### Finding a crystal with a chosen band gap among crystals that contain aluminium

We have 11 crystals that contain aluminium, and we want to find one with a band gap of 1.57 eV, within 0.20 eV. The band gap is calculated with vdW-DF-C09 in SIESTA, one candidate at a time.

For each candidate, the mean nearest-neighbour distance is already known from earlier calculations. The table that follows lists them.

```
candidate	structure	mean nearest-neighbour distance (Å)
BaAl4	I4/mmm	2.85
LuAlO3	R3c	1.94
RbAlPBr	Cc	2.65
BaZrAl2O6	P4/mmm	2.01
AlSbTe3	R3m	2.89
AlIn3BP5	Cm	2.28
La2Al4Ag3Pd3	Amm2	2.73
Al3RhIr2	P4/mmm	2.59
AlBO3	R-3c	1.50
Al5As2P3	R3m	2.41
Mg10AlBi	C2	3.11
```

When we choose among the candidates, a pattern from earlier results helps. In crystals that contain aluminium, those with a larger mean nearest-neighbour distance mostly have a smaller band gap. Our first choice is LuAlO3, and the calculation gives 5.11 eV. Since the value exceeds the target, the next candidate should have a larger mean nearest-neighbour distance. The calculation for La2Al4Ag3Pd3, whose mean nearest-neighbour distance is 2.73 Å, gives 0.00 eV. If we draw a straight line through the last two results, it reaches the target at a mean nearest-neighbour distance of roughly 2.49 Å. The closest remaining candidate is Al5As2P3 (2.41 Å), which gives 1.28 eV. Joining the last two results with a straight line points to a mean nearest-neighbour distance near 2.34 Å. We choose AlIn3BP5, whose mean nearest-neighbour distance of 2.28 Å is closest, and get 0.37 eV. The result for AlIn3BP5 moved away from the target, against the rule of thumb. So the mean nearest-neighbour distance is not all that matters here. We continue the search. Since the value is too low, a crystal with a smaller mean nearest-neighbour distance is chosen next. This is BaZrAl2O6, with 2.01 Å, and it gives 1.63 eV. BaZrAl2O6 meets the target with 1.63 eV. The search took five runs.